Goal: find the share of Sc replaced by In at which ScN (zinc blende) has a volume per atom of 14.77 Å³, give or take 0.06 Å³. Method: PET-MAD-S 1.6 in UPET 0.3.1. Calculations were possible at 0, 25, 50, 75 and 100 %, and at no other settings.

Starting point 100 %, result 15.59 Å³. The value from the first run is too high, and that run used the end setting of the range. So the only settings worth trying are on the opposite side. With 75 % the result is 15.41 Å³. Good direction, too small a step. At 50 % the result is 15.11 Å³. A linear estimate gives about 22 %. The closest available setting is 25 %, with 14.80 Å³. That meets the target of 14.77 Å³ within the tolerance. The search is finished.